Screening of crystals of space group Imm2 for mean nearest-neighbour distance

The search seeks, among 9 crystals of space group Imm2, one with a mean nearest-neighbour distance of 2.630 Å to within 0.020 Å, calculating each candidate in turn with PBEsol in GPAW 26.7.0. The table lists the known mean atomic mass of every candidate.

```json
[
  {"candidate": "In5Sb2As3", "mean atomic mass (u)": 104},
  {"candidate": "CsAgP2S6", "mean atomic mass (u)": 50},
  {"candidate": "Si2Ge3Pb", "mean atomic mass (u)": 80},
  {"candidate": "Si3Ge5Sn2", "mean atomic mass (u)": 68},
  {"candidate": "Ba2Sr2BiSb", "mean atomic mass (u)": 130},
  {"candidate": "MgZn2Te3", "mean atomic mass (u)": 90},
  {"candidate": "AlGa2As3", "mean atomic mass (u)": 65},
  {"candidate": "Ti2SO", "mean atomic mass (u)": 36},
  {"candidate": "Mg2Cd3SeS4", "mean atomic mass (u)": 59}
]
```

In earlier results for crystals of space group Imm2, those with a higher mean atomic mass mostly showed a larger mean nearest-neighbour distance. Candidates are chosen with this in mind.

The first candidate, CsAgP2S6, gives a mean nearest-neighbour distance of 2.236 Å. Since the value is too low, MgZn2Te3 follows, with its higher mean atomic mass of 90 u. The result is 2.649 Å. The search ends here, as this crystal fulfils the requirement.